Which of 11 crystals that contain sulfur has a minimum direct gap of 3.54 eV, within 0.09 eV, is determined by calculating the minimum direct gap of one candidate at a time with HSEsol in VASP. The calculations used structures previously relaxed with PBE. Known values of the mean atomic mass are available for all candidates and are given in the following table.

| candidate | structure | mean atomic mass (u) |
|---|---|---|
| Zn2Cd2TeS3 | P3m1 | 72.42 |
| Li2ScBiS4 | C2/m | 49.51 |
| CdS | zinc blende | 72.23 |
| GaCuS2 | I-42d | 49.35 |
| Ba3WS6 | Fm-3m | 78.82 |
| Zn6Te2SeS3 | P31m | 68.55 |
| Sc2ZrS2N2 | P-6m2 | 39.04 |
| KZrCuS3 | Cmcm | 48.34 |
| Mg6Te2SeS3 | P31m | 48.02 |
| CaTi2PbSO5 | Amm2 | 45.51 |
| TiSO5 | Pnma | 22.85 |

Earlier results show that for crystals that contain sulfur the minimum direct gap is mostly smaller when the mean atomic mass is higher. The choice of candidates follows this trend. The search begins with Zn2Cd2TeS3, which gives 0.37 eV. With the value too low, the next choice is TiSO5, whose mean atomic mass of 22.85 u is lower. The calculation gives 3.58 eV. This meets the target within the tolerance, and the crystal sought is thus identified.